Using r2SCAN in the unnamed plane-wave code, we look for the pressure that brings the minimum direct gap of BaHfTi2O7 (Imma) to 3.119 eV, within 0.004 eV. We treat the settings as a discrete list: 0, 4, 8, 12 and 16 GPa. A run at any value outside this list is not possible.

Our first setting is 0 GPa. It gives 2.993 eV.
Our first choice is the setting at one end of the range, and the result is too low. Only one side is left to search. We continue with 4 GPa, which gives 3.046 eV.
The last two runs, joined by a straight line, put the target at about 9.5 GPa. We take 8 GPa as the nearest setting and find 3.080 eV.
If we draw a straight line through the last two results, it hits the target near 12.6 GPa. At 12 GPa, the nearest setting, we obtain 3.110 eV.
That brings us closer without reaching the target. We go further, to 16 GPa, which gives 3.121 eV.
With this value inside the tolerance, the search is complete after five runs.
For exactly 3.119 eV, interpolation between the runs suggests about 15.27 GPa.